Among 11 crystals that contain beryllium, a crystal with a minimum direct gap of 3.32 eV, within 0.20 eV, was sought by calculating the minimum direct gap of one candidate after another with r2SCAN in the unnamed code.

Earlier calculations give the formation energy for each candidate, as shown below.

| candidate | structure | formation energy (eV/atom) |
|---|---|---|
| BaBe3O4 | P-62c | −2.95 |
| Li2BeSnS4 | I-4 | −1.12 |
| BeSeO4 | I-4 | −1.43 |
| BeAl2SiP4 | I-42m | −0.57 |
| BeCdSeS | Pmm2 | −0.85 |
| Be2GeSnAs4 | I-4 | −0.24 |
| ZnBe3Te2S2 | R3m | −0.71 |
| Mg4BeSe5 | I-4 | −1.34 |
| Zn4BeSe5 | I-4 | −0.86 |
| BeTeO4 | I-4 | −1.48 |
| BeSO4 | I-4 | −1.99 |

The choice was guided by earlier results for crystals that contain beryllium, in which a higher formation energy usually accompanied a smaller minimum direct gap.

Starting with BaBe3O4, the calculation gives a minimum direct gap of 4.87 eV. This is too high, so a crystal with a higher formation energy is taken next: BeSO4, with a formation energy of −1.99 eV/atom. It gives 8.08 eV. The value for BeSO4 departs from the expected trend, and the formation energy is therefore not all that counts. Since the value exceeds the target, the next candidate is Be2GeSnAs4, whose formation energy is higher at −0.24 eV/atom. Its result is 1.23 eV. According to a linear estimate, the target corresponds to a formation energy of about −0.77 eV/atom. The candidate closest to this among those left is ZnBe3Te2S2 (−0.71 eV/atom), with a result of 2.14 eV. The straight line connecting the two most recent results reaches the target at a formation energy of about −1.32 eV/atom, so Mg4BeSe5, with −1.34 eV/atom, is calculated next. It gives 3.46 eV. This crystal is therefore the one that was sought, and the search ended there.